This search looks for a band gap of 4.476 eV, within 0.050 eV, among 11 sheets that contain hafnium. Each candidate is calculated in turn with PBE+D3(BJ) in VASP 6.6.1.

Known values of the mean nearest-neighbour distance, from earlier calculations, are listed for each candidate in the table.

```
candidate                     form  mean nearest-neighbour distance (Å)
HfSeS        turned 180°, S over S                                 2.58
HfSnTeSe3                 2 layers                                 2.72
HfTiAs2Br2            single layer                                 2.59
ZrHfO4                single layer                                 2.10
ZrHf2TeSe5            single layer                                 2.69
HfSbCl                    3 layers                                 2.74
Hf3TiSe7S             single layer                                 2.55
ZrHfSe3S              single layer                                 2.61
Hf2TiTe3Se3               2 layers                                 2.68
ZrHfS4                    2 layers                                 2.54
Hf2TaSeS5                 2 layers                                 2.51
```

Earlier results for sheets that contain hafnium show that a larger mean nearest-neighbour distance mostly goes with a smaller band gap. This trend guides the choice of candidates.

HfSbCl is calculated first. The result is 0.000 eV.

This falls short of the target. The next candidate has a smaller mean nearest-neighbour distance. We choose ZrHfO4, with 2.10 Å, which yields 4.471 eV.

This crystal is therefore the one sought, and the search ends.